Finding the strain along [010] under uniaxial stress that gives Ga2BP3 (Cmc2_1) the uniaxial stress we want

At what strain along [010] under uniaxial stress does the uniaxial stress of Ga2BP3 (Cmc2_1) reach 2.88 GPa, to within 0.30 GPa? In this example we answer that question with PBEsol calculations in ABINIT 10.8.3. You cannot pick any setting you like, though. A run can be carried out at -1.5, -0.75, +0.75 and +1.5 % only.

We begin at -0.75 %, which gives -1.46 GPa. So far the value is too low. Since more stretching needs more tensile stress, the next setting to try is +0.75 %, which gives 1.46 GPa. A linear estimate from the last two runs points to about +1.48 %. The nearest setting we can use is +1.5 %, and it gives 2.88 GPa. That falls within the tolerance, and the search is complete.